Matching a wanted formation energy within a set of crystals that contain lead

The task is to find a crystal with a formation energy of −2.1145 eV/atom, within 0.0700 eV/atom. There are 10 crystals that contain lead to choose from. We calculate them one by one with PBEsol in VASP.

We already have the volume per atom for all candidates from earlier calculations. They are listed below.

| candidate | volume per atom (Å³) |
|---|---|
| Pb3SeS2 (P-3m1) | 26.6 |
| Ti2SnPb3O9 (Cm) | 12.8 |
| TiSnPb2O6 (P4mm) | 13.2 |
| SnPbO3 (R32) | 14.9 |
| Y2MnIrPb2 (P-4m2) | 22.8 |
| Ge3Pb2C3 (P3m1) | 16.9 |
| LiPbP (P4_2/mmc) | 25.3 |
| CuPbO2 (P4/mmm) | 13.5 |
| Pt4Pb7Sb (R3) | 25.0 |
| Li2PbBiP (P4mm) | 23.8 |

For crystals that contain lead, earlier results link volume per atom and formation energy. Where the volume per atom is larger, the formation energy is mostly higher too. This helps us pick candidates.

1. We begin with TiSnPb2O6 and obtain −1.9535 eV/atom.
2. This is too high. So we pick a crystal with a smaller volume per atom: Ti2SnPb3O9, with 12.8 Å³. It gives −2.1031 eV/atom.

So this is the crystal we were looking for.